Which of 11 crystals that contain phosphorus has a minimum direct gap of 1.51 eV, within 0.06 eV? The minimum direct gap is calculated with rSCAN in VASP, one candidate at a time. r2SCAN was used beforehand to relax the crystal structures.

Below, the known mean atomic mass is given for each candidate.

| candidate | mean atomic mass (u) |
|---|---|
| SrCaPCl (P4/mmm) | 48.53 |
| AlPO4 (Pnma) | 20.33 |
| Ag6AsPO8 (P23) | 55.07 |
| AlInAsP (R3m) | 61.92 |
| Ga2BP3 (Cmc2_1) | 40.53 |
| Ga2In2AsP3 (R3m) | 67.12 |
| Ga2BAs2P (Imm2) | 55.18 |
| Ga6SbAsP4 (C222) | 61.58 |
| Al6SbAsP4 (C222) | 40.21 |
| SiGeP2O (P2_1) | 35.73 |
| B7Sb3P4 (R3m) | 40.35 |

For crystals that contain phosphorus, earlier results indicate that the minimum direct gap is mostly smaller where the mean atomic mass is higher, which informs the choice of candidate. For the first candidate, Ga2BAs2P, the result is 0.90 eV. Since the result is too low, SrCaPCl is chosen for its lower mean atomic mass (48.53 u). It gives 0.41 eV. The result for SrCaPCl moved away from the target, against the rule of thumb, so mean atomic mass is not all that counts. The search goes on. Al6SbAsP4 follows, as its mean atomic mass of 40.21 u is lower and the last result was too low. The result is 1.48 eV. This matches the target of 1.51 eV within the tolerance, and after three runs the crystal sought has been found.